# Screening single layers by electron affinity

The question was which of 10 single layers has an electron affinity of 3.25 eV, within 0.08 eV. I calculated the electron affinity one candidate at a time with HSEsol in VASP. For the geometries, I used structures relaxed with PBEsol. Earlier calculations already give the band gap of every candidate, listed below.

\begin{tabular}{lr}
\hline
candidate & band gap (eV) \\
\hline
TiS2 & 0.5 \\
CdGeBr6 & 2.6 \\
SiS2 & 2.7 \\
Bi2TeSe2 & 1.6 \\
ZnCdBr4 & 4.6 \\
HfS2 & 1.9 \\
Si5C3 & 2.0 \\
ZrS2 & 1.8 \\
AgBiCl4 & 2.9 \\
SnPHS3 & 2.8 \\
\hline
\end{tabular}

To choose, I relied on what earlier results show for single layers: where the band gap is larger, the electron affinity is mostly smaller.

1. HfS2 came first and gave 4.99 eV.
2. Too high, so I picked ZnCdBr4, whose band gap of 4.6 eV is larger. Its result was 3.27 eV.

That matches the target of 3.25 eV, so the search among the crystals ended here after two runs.